Search of point defects in crystals that contain cadmium for a wanted change in volume per atom

For 15 point defects in crystals that contain cadmium, the aim was to find one with a change in volume per atom of 1.25 %, within 0.20 %. The change in volume per atom was obtained one candidate at a time, with PBEsol in the unnamed plane-wave code. Listed below is the distance to the site's neighbours of each candidate, taken from earlier calculations.

```
candidate      crystal structure                                                              defect  mean distance to neighbours (Å)
Cd2TeS                      P3m1                    16.7% Sb, +3% biaxial strain in the (0001) plane                           2.7824
Cd2SeS                     P-4m2                                           I-doped, cell of 32 atoms                           2.9906
CdCu2SiS4                 Pmn2_1                                          Ag-doped, cell of 32 atoms                           2.4896
CdAg5Sn2                    Pmm2                                          Zn-doped, cell of 32 atoms                           2.9555
Cd3Hg2SeS4                 I-4m2                                          Al-doped, cell of 30 atoms                           2.2902
CdSnP2                     I-42d                                          Ga-doped, cell of 32 atoms                           2.3943
MgCd2Se3                  Cmc2_1                                          Sb-doped, cell of 24 atoms                           2.8388
CdCu2SnTe2Se2               Fmm2                                          As-doped, cell of 32 atoms                           2.4567
In4CdP4S                     R3m                                          Al-doped, cell of 40 atoms                           2.4031
BeCd3S4                    P-43m                                          Bi-doped, cell of 32 atoms                           2.4691
Mg2CdSe3                      Cc                                           P-doped, cell of 36 atoms                           2.5200
Cd2TeSe                     P3m1                                          Mg-doped, cell of 32 atoms                           2.7043
Cd2SO                       Cmmm  N-doped, +0.5% biaxial strain in the (110) plane, cell of 32 atoms                           2.3343
GaCdSbS                      R3m                                          Pb-doped, cell of 28 atoms                           2.8283
Mg2ZnCdSe4                 I-42m                                           I-doped, cell of 32 atoms                           2.9169
```

Among point defects in crystals that contain cadmium, earlier results indicate that the change in volume per atom is mostly larger where the distance to the site's neighbours is larger. This served as a guide in the search.

1. For Pb-doped GaCdSbS, the first candidate, the change in volume per atom came out as 3.00 %.
2. Too high a result was obtained, and the next candidate, P-doped Mg2CdSe3, was picked for its smaller distance to the site's neighbours of 2.5200 Å. Its result is -0.32 %.
3. From a straight line through the last two results, a distance to the site's neighbours of about 2.6658 Å would be needed. Mg-doped Cd2TeSe, with 2.7043 Å, is the closest of those left and gave -0.26 %.
4. Too low, so the search moved to a larger distance to the site's neighbours, choosing Cd2TeS with 16.7% Sb at 2.7824 Å. It gave 1.39 %.

With this value the target of 1.25 % is reached within the tolerance, and this crystal was taken as the answer after four runs.